Which of 10 crystals of space group I-4 has a band gap of 3.44 eV, within 0.10 eV? The band gap is calculated for one candidate at a time with LDA in Quantum ESPRESSO. The structures were relaxed with PBE before these calculations.

The mean atomic mass of each candidate is already known:

\begin{tabular}{lr}
\hline
candidate & mean atomic mass (u) \\
\hline
Cu2GePbSe4 & 90.35 \\
HfSnTe4 & 134.60 \\
SiC5N8 & 14.30 \\
SrHfTiPbO6 & 61.72 \\
Hf5SiN8 & 73.76 \\
TiCu2PbSe4 & 87.26 \\
Al2GaInN4 & 36.82 \\
Mg4NbAlO8 & 24.65 \\
AlIn4Sb5 & 109.51 \\
Ta5Nb5Si6 & 96.11 \\
\hline
\end{tabular}

The candidates are crystals of space group I-4. In earlier results for such crystals, a higher mean atomic mass mostly went with a smaller band gap. This rule guides the search.

Cu2GePbSe4 goes first and gives 0.00 eV.

The result lies below the target. Next is Mg4NbAlO8, with a lower mean atomic mass of 24.65 u. It gives 3.41 eV.

This crystal is the one sought. No further candidates need checking.